The pressure at which NbC (rock salt) attains a mean nearest-neighbour distance of 2.2120 Å, within 0.0010 Å, is sought through calculations with PET-OMAD-S in UPET 0.3.1. The computed data cover only the settings 0, 2.5, 5 and 7.5 GPa.

Initially, at 0 GPa, the value is 2.2260 Å. The value so far is too high. Since pressure usually brings the atoms closer together, the next run uses 2.5 GPa, which gives 2.2189 Å. A straight line through the last two runs reaches the target at about 4.9 GPa, and the nearest available setting, 5 GPa, gives 2.2122 Å. This is within the tolerance of the target, and the search ends.